Which strain along [0001] under uniaxial stress gives ScGaO3 (R3c) a band gap of 3.961 eV, within 0.005 eV? Runs with PBE in CP2K 2026.2 settle this. The crystal structures had previously been relaxed with PBEsol. The runs are restricted to -3, -2, -1 and 0 %, and no other settings are available.

A first calculation at 0 % yields 3.915 eV. Since the first run was already at an end of the range and came out too low, all remaining settings lie on one side. -1 % is next and gives 3.963 eV. The result agrees with the target of 3.961 eV within the tolerance, so no further runs are needed. By interpolation, the setting for exactly 3.961 eV is about -0.96 %.